**MnCdS2 (Cm): reaching a set volume per atom by adjusting biaxial strain in the (100) plane**

The aim of this search is the biaxial strain in the (100) plane that brings the volume per atom of MnCdS2 (Cm) to 22.43 Å³ within 0.02 Å³. All runs use PBEsol in VASP. I can only run calculations at the following settings: -1, -0.5, 0, +0.5 and +1 %.

My first calculation was at 0 %. The result is 22.32 Å³. The value so far was too low. Since stretching a crystal usually gives it more volume, I moved to +1 %, on the side this points to, and obtained 22.55 Å³.

On a linear estimate through the last two runs, the target lies at about +0.48 %. I used +0.5 %, the nearest available, and obtained 22.43 Å³. This is within the tolerance, so I stopped the search after three runs.